What pressure gives LuNbO4 (P-4m2) the density we are after

You wanted to know what pressure brings the density of LuNbO4 (P-4m2) to 8.42 g/cm³, give or take 0.02 g/cm³. I ran PET-OMAD-S calculations in UPET 0.3.1 to find out. The set-up only allows runs at 0, 1.5, 3, 4.5 and 6 GPa, so I can't check any intermediate values.

The first run, at 0 GPa, gave 8.26 g/cm³. So far the value had come out too low. As pressure raises the density, the sensible next step was 3 GPa, and that run gave 8.41 g/cm³. That falls within the tolerance, so no further runs were needed.